Which biaxial strain in the (001) plane gives the wanted volume per atom for TaW7 (C2/m)

This search looks for the biaxial strain in the (001) plane that gives TaW7 (C2/m) a volume per atom of 15.75 Å³. The tolerance is 0.02 Å³. Each run uses PBEsol in GPAW 26.7.0. Settings are fixed in advance. They are -2.25, -1.5, -0.75 and 0 %, and runs are possible at these only.

The search starts at 0 %. The result is 15.89 Å³. The value so far is too high. It is known that stretching a crystal usually gives it more volume. The next setting is therefore −0.75 %. It gives 15.76 Å³. This is within the tolerance. The search ends.